Which pressure gives ZnO (wurtzite) the wanted lattice parameter a

Target: a lattice parameter a of 3.160 Å ± 0.004 Å for ZnO (wurtzite), by adjusting the pressure. Calculations: PBEsol, VASP. Runs are only possible at the settings 0, 4, 8 and 12 GPa.

We start at 0 GPa and obtain 3.237 Å. The current result is too high, and pressure usually shortens the lattice parameters. The search therefore moves to 4 GPa and obtains 3.210 Å.

A straight line through the two latest runs hits the target near 11.4 GPa, so the next run is at 12 GPa. It gives 3.162 Å. With this result inside the tolerance, the search is complete.